Calculations with PBEsol, performed in GPAW, are used to locate the pressure at which RbPbI2Br (Pmmm) has a density of 5.55 g/cm³, within 0.06 g/cm³. Within this study, a crystal can be computed at 0, 1.5, 3 and 6 GPa only.

An initial run is made at 0 GPa, and it gives 4.83 g/cm³. It is well established that pressure raises the density. As the current result was too low, the setting 1.5 GPa was the sensible next choice, and it returned 5.23 g/cm³. On a linear estimate from the last two runs, the target lies near 2.7 GPa. The nearest setting on offer is 3 GPa, with a result of 5.54 g/cm³. That is close enough to the target of 5.55 g/cm³, so the search stops after three runs.